Question: which of these 9 crystals of three elements reaches a band gap of 2.14 eV, within 0.09 eV? I answer it by calculating candidates one by one with rSCAN in GPAW. The structures used here had already been relaxed with PBE.

For every candidate the mean atomic mass is known beforehand:

```json
[
  {"candidate": "Si14GeSn", "structure": "P-42m", "mean atomic mass (u)": 36.5},
  {"candidate": "CrFe3O6", "structure": "R3", "mean atomic mass (u)": 31.6},
  {"candidate": "Al3InN4", "structure": "Pm", "mean atomic mass (u)": 31.5},
  {"candidate": "ZnCdTe2", "structure": "P3m1", "mean atomic mass (u)": 108.2},
  {"candidate": "InBP2", "structure": "R3m", "mean atomic mass (u)": 46.9},
  {"candidate": "SiGe3Sn4", "structure": "P3m1", "mean atomic mass (u)": 90.1},
  {"candidate": "AgAuO", "structure": "half-Heusler", "mean atomic mass (u)": 106.9},
  {"candidate": "InAlN2", "structure": "R-3m", "mean atomic mass (u)": 42.5},
  {"candidate": "GaInTe2", "structure": "I222", "mean atomic mass (u)": 109.9}
]
```

In earlier results for crystals of three elements, the band gap is mostly smaller when the mean atomic mass is higher. This tells me which candidate to try.

My first choice is ZnCdTe2, which gives 1.09 eV.

To bring the value up I need a lower mean atomic mass, so I calculate SiGe3Sn4 (90.1 u) and find 0.00 eV.

This is against the rule of thumb: SiGe3Sn4 lies further from the target. Other factors besides the mean atomic mass matter, so I keep searching. Since that falls short, I pick Al3InN4, with the lower mean atomic mass of 31.5 u. Its result is 2.48 eV.

The value is too high, so the next candidate is InAlN2, with a higher mean atomic mass of 42.5 u. It yields 2.16 eV.

The result is within the tolerance, so this is the crystal I wanted.